Which of 12 films that contain phosphorus has an ionisation energy of 4.53 eV, within 0.10 eV? We calculate the ionisation energy one candidate at a time with PBE in VASP.

The table lists the mean nearest-neighbour distance for every candidate, taken from previous calculations.

<table>
<tr><th>candidate</th><th>crystal structure</th><th>film</th><th>mean nearest-neighbour distance (Å)</th></tr>
<tr><td>In3AsP2(100)</td><td>I-4m2</td><td>6.4 Å</td><td>2.5877</td></tr>
<tr><td>BaYbPBr(11-20)</td><td>R3m</td><td>4.4 Å</td><td>2.8264</td></tr>
<tr><td>Al2Ga4Sb4AsP(010)</td><td>–</td><td>9 Å, P at the surface</td><td>2.5540</td></tr>
<tr><td>SrCd2P2(0001)</td><td>P-3m1</td><td>7.3 Å</td><td>2.7105</td></tr>
<tr><td>AlP(11-20)</td><td>wurtzite</td><td>3.9 Å</td><td>2.3070</td></tr>
<tr><td>Na5SrCaP3(100)</td><td>I-4m2</td><td>9.9 Å</td><td>2.9124</td></tr>
<tr><td>AlPO4(001)</td><td>P2_1</td><td>4.5 Å</td><td>1.5771</td></tr>
<tr><td>AlGaInP3(11-20)</td><td>P3m1</td><td>4.0 Å</td><td>2.3458</td></tr>
<tr><td>Ga3In2P5(100)</td><td>Imm2</td><td>8.0 Å</td><td>2.4004</td></tr>
<tr><td>In3SbP2(11-20)</td><td>P3m1</td><td>4.4 Å</td><td>2.5721</td></tr>
<tr><td>Ga3SbP2(010)</td><td>Imm2</td><td>18.2 Å</td><td>2.4273</td></tr>
<tr><td>P2Te3(010)</td><td>Pnma</td><td>5.8 Å</td><td>2.5381</td></tr>
</table>

Prior data on films that contain phosphorus link a larger mean nearest-neighbour distance with a lower ionisation energy in most cases. This relation directs the search.

The search begins with AlPO4(001). Its calculated ionisation energy is 8.23 eV.

Since the value lies above the target, we choose Ga3SbP2(010), a crystal with a larger mean nearest-neighbour distance (2.4273 Å). It returns 4.54 eV.

After two runs, this crystal is identified as the one sought.